**Search over biaxial strain in the (0001) plane for a given volume per atom of NbWTe2Se2 (P3m1)**

Task: set the biaxial strain in the (0001) plane so that the volume per atom of NbWTe2Se2 (P3m1) is 23.51 Å³, within 0.03 Å³. Method: rev-vdW-DF2. Program: VASP 6.6.1. Only the settings -0.5, 0, +0.5 and +1 % can be computed.

Run 1 is at 0 %. It gives 23.71 Å³. Result so far: too high. From physics, stretching a crystal usually gives it more volume. The search therefore continues with -0.5 %, which gives 23.52 Å³. This is close enough. The search stops.